The aim was to find the pressure at which the density of GeSn2N4 (I-42d) reached 6.458 g/cm³ within 0.100 g/cm³. This was determined from PBE calculations in the unnamed code. The grid of settings comprised 0, 4, 8 and 16 GPa only.

A first calculation was made at 0 GPa and gave 6.268 g/cm³. The result was too low. It is known that pressure raises the density. The search therefore moved to 4 GPa, and this run gave 6.771 g/cm³. Although the target of 6.458 g/cm³ fell between the results of the adjacent settings 0 GPa and 4 GPa, neither was within the tolerance. The nearest result was 6.268 g/cm³, obtained with 0 GPa. Interpolating linearly gave an estimate of about 1.5 GPa for the target.